Among 11 crystals that contain germanium, I searched for a minimum direct gap of 2.48 eV within 0.20 eV, running mBJ in VASP 6.6.1 for one candidate at a time. Before these calculations, all crystal structures were relaxed with r2SCAN. Known beforehand for each candidate is its mean atomic mass:

| candidate | mean atomic mass (u) |
|---|---|
| MgGeO3 (R32) | 28.99 |
| ZrHf2Ge2O10 (R3m) | 50.23 |
| GeO2 (rutile) | 34.88 |
| Al2SiGeO7 (Cm) | 24.24 |
| ZnAu2GeTe2Se2 (P1) | 118.14 |
| Ge6TeSe5 (C2/m) | 79.85 |
| Ti2ZnGeO6 (R3) | 32.97 |
| Sc2GeSnO7 (Cm) | 35.75 |
| Hf3Ge3N8 (Pm) | 61.82 |
| BaGeH2O4 (I-42d) | 34.50 |
| Ag2GePbTe4 (Ama2) | 125.75 |

The choice is guided by earlier results for crystals that contain germanium, where a higher mean atomic mass mostly came with a smaller minimum direct gap.

The first run, for Ag2GePbTe4, gives 1.01 eV. Since the value is too low, a lower mean atomic mass is needed. Ge6TeSe5, with 79.85 u, gives 0.27 eV. For Ge6TeSe5 the value moved away from the target. The tendency with mean atomic mass does not hold here. Since the value is too low, a lower mean atomic mass is needed. ZrHf2Ge2O10, with 50.23 u, gives 3.66 eV. A linear estimate through the last two runs gives about 60.54 u in mean atomic mass. The closest candidate not yet run is Hf3Ge3N8, at 61.82 u. It gives 2.37 eV. This crystal meets the target within the tolerance. Total: four runs.